# Finding the biaxial strain in the (0001) plane at which CoCuPt (P3m1) reaches a target density of states near the Fermi level

At which biaxial strain in the (0001) plane does the density of states near the Fermi level of CoCuPt (P3m1) come to 0.90 states/eV per atom, within 0.01 states/eV per atom? This was determined from LDA calculations in FLEUR. Prior to these calculations, all structures were relaxed with PBEsol. Within this study, runs can be made at -1.6, -0.8, 0, +0.8 and +1.6 % and at no other setting.

At 0 %, the initial calculation yields 0.95 states/eV per atom. The value exceeds the target, and with a single run the direction is unknown. At +1.6 %, a second calculation gives 0.99 states/eV per atom. A straight line through the last two runs reaches the target at about -2.00 %. The nearest available setting, -1.6 %, gives 0.90 states/eV per atom. The result agrees with the target of 0.90 states/eV per atom within the tolerance, so the search stopped here.